We determine, through calculations with MEAM in LAMMPS, the biaxial strain in the (11-20) plane at which the volume per atom of Mg (hcp) equals 22.82 Å³ within 0.04 Å³. Because the runs could be performed only at -3.6, -2.4, -1.2 and 0 %, the search for the wanted value is restricted to these settings.

Starting at -3.6 %, the calculation returns 22.29 Å³. The value so far was too low. Because stretching a crystal usually gives it more volume, the next run used -1.2 %, which gave 22.84 Å³. The result falls within the tolerance, which ends the search after two runs.